Calculations with PET-MAD-S 1.6 in UPET were run to find the biaxial strain in the (100) plane that brought the density of FeAsS (P2_1/c) to 6.232 g/cm³ within 0.020 g/cm³. Runs were restricted to -2, -1, 0, +1 and +2 %.

Run one was done at 0 % and gave 6.331 g/cm³. Because stretching a crystal usually lowers its density, and because the value so far was too high, the search continued with +1 %. This run gave 6.225 g/cm³. With 6.225 g/cm³ at +1 %, the target was reached. The search was closed after two runs.